Here 12 crystals that contain zinc are checked one at a time for a shear modulus of 113.08 GPa, to within 0.70 GPa, using PET-OMat-S+D3(BJ) in UPET.

From earlier calculations, we already know the volume per atom of every candidate. The table lists them.

| candidate | structure | volume per atom (Å³) |
|---|---|---|
| ZnCdTe2 | P3m1 | 31.39 |
| Mg3ZnO4 | Pm-3m | 9.50 |
| Mg3Zn3Te2Se4 | Cm | 26.23 |
| Zn2BeHgTe4 | C2 | 28.04 |
| Zn2SeS | P-4m2 | 21.02 |
| Zn3CdSe2S2 | P3m1 | 22.40 |
| Zn3TeSe2 | I-4m2 | 24.47 |
| Zn4P2IBr | P3m1 | 24.33 |
| ZnCd3SeS3 | Pmm2 | 24.48 |
| Zn3HgSe4 | Cm | 24.28 |
| Mg3Zn3Te5S | P3m1 | 28.67 |
| Cs2CaZnBr6 | Fm-3m | 32.97 |

Earlier results for crystals that contain zinc show that those with a larger volume per atom mostly have a lower shear modulus. We use this to choose the next candidate. For Zn2BeHgTe4, the first candidate, the calculation gives 21.87 GPa. Since the result is too low, we turn to Mg3ZnO4, which has a smaller volume per atom (9.50 Å³). It gives 113.13 GPa. This crystal meets the target, and we stop.